## The biaxial strain in its plane at which GaS (single layer) reaches a set film height

This section looks for the biaxial strain in its plane that gives GaS (single layer) a film height of 4.610 Å, within 0.007 Å. All runs use PBE in GPAW. Calculations are available only at -1.2, 0, +1.2 and +2.4 %.

The first run is at 0 %. It gives 4.654 Å. This value is too high. One run does not show which way to go. A second run is therefore made at +2.4 %. It gives 4.564 Å.

The last two runs define a straight line. It meets the target at about +1.2 %. The next run is at +1.2 %, the nearest available setting, and gives 4.609 Å. The result matches the target of 4.610 Å within the tolerance. No further run is needed.

The runs described above are listed below in the order in which they were made.

```
strain (%)	height (Å)
0	4.654
2.4	4.564
1.2	4.609
```